Using Quantum ESPRESSO 7.5 with PBEsol, we calculate the volume per atom of 12 crystals with the rock-salt structure, one at a time, until one reaches 20.6 Å³ within 0.9 Å³.

The table below gives the known mean atomic mass of every candidate.

```
candidate	mean atomic mass (u)
CuH	32.28
TiB	29.34
TlCl	119.91
CaTe	83.84
AlAs	50.95
ScTe	86.28
VN	32.47
YS	60.48
BeTe	68.31
NaF	20.99
TaN	97.48
YP	59.94
```

For crystals with the rock-salt structure, earlier results suggest that the volume per atom is mostly larger where the mean atomic mass is higher, and the search follows this trend.

Our first calculation, for CuH, yields 7.0 Å³. Since the value falls short, we try CaTe, whose mean atomic mass is higher at 83.84 u. It gives 31.1 Å³. By a linear estimate the target lies at a mean atomic mass of about 61.38 u. YS (60.48 u) is the nearest candidate left and gives 20.3 Å³. This crystal is the one we were looking for, and the search ends here after three runs.